The question here is at which biaxial strain in the (001) plane the band gap of Li6HS2I (C2) reaches 4.049 eV, within 0.005 eV. I answer it with calculations using HSE06@PBE in GPAW. These calculations start from structures relaxed earlier with PBEsol. For reference, the settings that can be run are -3, -1.5, 0, +1.5 and +3 %. Values in between cannot be computed directly.

Starting at 0 %, the calculation gives 4.019 eV. The result lies below the target, and the direction is not yet known. A run at +3 % gives 4.088 eV. A linear estimate from the last two points puts the target near +1.3 %. I run at +1.5 %, the closest setting, and get 4.051 eV. That is close enough to the target of 4.049 eV, and the search stops after three runs.